Which of 16 crystals of space group P4mm has a mean nearest-neighbour distance of 2.2654 Å, within 0.0500 Å? The mean nearest-neighbour distance is calculated one candidate at a time with PET-MAD-S 1.6 in UPET 0.3.1.

We already have the mean atomic mass for every candidate, as follows.

| candidate | mean atomic mass (u) |
|---|---|
| Zr2Ge2PF | 62.95 |
| BaSn2AsP | 96.13 |
| Ta3SbO10 | 58.90 |
| In3Au3P2N2 | 102.53 |
| Ta2Mo2Si7Ge | 68.59 |
| NiPtSi2 | 77.49 |
| Ba2Zr2N3F3 | 55.61 |
| W2Si3Ge | 87.43 |
| CsTlICl | 124.91 |
| HfPbO3 | 86.74 |
| CsTi2PC | 54.33 |
| CsTlBrCl | 113.16 |
| CdSn2Pb2Te5 | 140.22 |
| In3Au3Bi2N2 | 138.13 |
| MoTeO6 | 39.94 |
| Sr2Pd4SbAs2P | 90.35 |

For crystals of space group P4mm, a higher mean atomic mass mostly goes with a larger mean nearest-neighbour distance. The choice of candidate follows this.

A first calculation on Ta2Mo2Si7Ge gives 2.6019 Å. Too high. Next is MoTeO6, whose mean atomic mass is lower at 39.94 u. The result is 1.8505 Å. From a straight line through the last two points, the target lies near a mean atomic mass of 55.76 u. We take Ba2Zr2N3F3, at 55.61 u, and get 2.2449 Å. This crystal matches the target. No further candidates are needed.